Finding the biaxial strain in the (0001) plane that gives Se (P3_221) a target minimum direct gap

At which biaxial strain in the (0001) plane does the minimum direct gap of Se (P3_221) come to 1.23 eV, within 0.01 eV? We answer this with r2SCAN+D3(BJ) calculations in VASP. Runs are available at -1, -0.5, 0, +0.5 and +1 % and at no other setting.

At +0.5 %, the first calculation yields 1.33 eV.

Since the value exceeds the target and one run gives no direction, we add a run at +1 %. It returns 1.36 eV.

Drawing a straight line through the last two results places the target near -1.17 %. We take -1 %, the nearest setting we can use, and obtain 1.18 eV.

From the last two runs, a linear estimate puts the target at about -0.44 %. The run at -0.5 %, the nearest available setting, returns 1.23 eV.

With this the search reaches 1.23 eV within the tolerance and stops.